Screen of point defects in crystals that contain oxygen by defect formation energy

For 10 point defects in crystals that contain oxygen, the question is which one has a defect formation energy of 9.86 eV, give or take 0.50 eV. The defect formation energy of each candidate is calculated in turn with PET-OMat-S in UPET.

For each candidate, the outward shift of the neighbours is already known from earlier calculations:

| candidate | crystal structure | defect | mean outward shift of neighbours (Å) |
|---|---|---|---|
| La2O3 | P6/mmm | La vacancy, +2% biaxial strain in the (0001) plane, cell of 29 atoms | 0.20 |
| LaScAl2O6 | Imm2 | Sc-on-La antisite, cell of 40 atoms | -0.21 |
| GaAgO2 | P6_3/mmc | Ga vacancy, cell of 31 atoms | 0.14 |
| MgZn3O4 | P-43m | Mg-on-Zn antisite, cell of 32 atoms | -0.02 |
| MgZnO2 | C2/m | Zn vacancy, cell of 47 atoms | 0.14 |
| CsTeSeO6 | Imma | Te vacancy, cell of 35 atoms | 0.12 |
| ScAlMgO4 | R3m | Mg vacancy, +0.5% biaxial strain in the (0001) plane, cell of 27 atoms | 0.15 |
| RbKSn2O3 | R-3m | Rb vacancy, cell of 27 atoms | 0.15 |
| SiSn3O8 | Cmmm | Sn vacancy (site 1 of 2), cell of 23 atoms | 0.08 |
| TiNbO4 | Pmma | Ti-on-Nb antisite, cell of 24 atoms | -0.04 |

Within point defects in crystals that contain oxygen, earlier results point to a higher defect formation energy for those with a larger outward shift of the neighbours, in most cases. This serves as a guide in the search.

A first calculation for the Rb vacancy in RbKSn2O3 yields a defect formation energy of 2.04 eV.

That is too low, so a crystal with a larger outward shift of the neighbours comes next: the La vacancy in La2O3, with 0.20 Å. It gives 10.13 eV.

Here the search is complete. This is the crystal that matches 9.86 eV.